Finding the pressure at which Co3Ru2Si10 (R-3m) reaches a target lattice parameter c

Which pressure gives Co3Ru2Si10 (R-3m) a lattice parameter c of 48.50 Å? We accept results within 0.04 Å. The calculations use MACE 0.3.16 with MACE-MPA-0. We can only run the calculation at 0, 2.5, 5, 7.5 and 10 GPa. No other settings are available.

The first setting is 0 GPa. It gives 49.20 Å.

From physics we know that pressure usually shortens the lattice parameters. The current value is too high, so we move to 2.5 GPa. The result is 49.01 Å.

We draw a straight line through the last two results. It meets the target near 9.2 GPa. We run at 10 GPa, the closest setting, and get 48.48 Å.

The value matches 48.50 Å within the tolerance, and no further run is needed.

Each run is shown below, in the order in which it was made.

```
pressure (GPa)  c (Å)
0               49.20
2.5             49.01
10              48.48
```